## GaInAsP (Pmn2_1): band gap as controlled by biaxial strain in the (001) plane

The question addressed here is what biaxial strain in the (001) plane gives GaInAsP (Pmn2_1) a band gap of 0.38 eV, to within 0.01 eV. Each step is a calculation with PBEsol+D3(BJ), carried out in SIESTA. The crystal structures had been relaxed beforehand with PBE, not with the method used for these calculations. The available settings are limited to -2, -1, 0 and +1 %.

A first calculation at +1 % returns 0.19 eV. An undershoot at the very first run, which used the outermost setting, leaves a single direction open. Moving one step in that direction, to 0 %, gives 0.31 eV. The last two runs, joined by a straight line, point to about -0.6 %. Taking the nearest available setting, -1 %, gives 0.35 eV. On a straight-line estimate the target falls at about -1.8 %, so the next run is at the nearest setting, -2 %. It gives 0.38 eV. The value is accepted, being within the tolerance, and the search ends.